### Target volume per atom in crystals of space group P2/m

Goal: a volume per atom of 21.64 Å³, within 0.40 Å³, among 10 crystals of space group P2/m. Method rVV10, program unnamed, one crystal per run.

Candidates with their known mean atomic mass:

```
candidate	mean atomic mass (u)
ZrTaTe4	130.4
ZrMoTe4	116.3
SnSeS	76.6
GeSeS	61.2
TiV3O8	27.4
VSnAs2Cl2	65.1
Ge2TeSe	88.0
Sb4Te4SeS	110.8
SiSeS	46.4
CrPtS4	62.6
```

Among crystals of space group P2/m, those with a higher mean atomic mass have mostly had a larger volume per atom in earlier results, so the search uses mean atomic mass as a guide. The first candidate, ZrMoTe4, gives 28.31 Å³. Above target, so lower mean atomic mass next: SnSeS, mean atomic mass 76.6 u, gives 25.34 Å³. Too high, so the search moves to a lower mean atomic mass. GeSeS, with 61.2 u, gives 22.12 Å³. Above target. The next candidate, SiSeS, has a lower mean atomic mass of 46.4 u and returns 20.53 Å³. Search closed without a match. From the results so far and the rule guiding the search, the wanted crystal should have a mean atomic mass between 46.4 u and 61.2 u. None of the untried candidates falls in that range. Closest result: GeSeS, at 22.12 Å³. Stopped after four runs.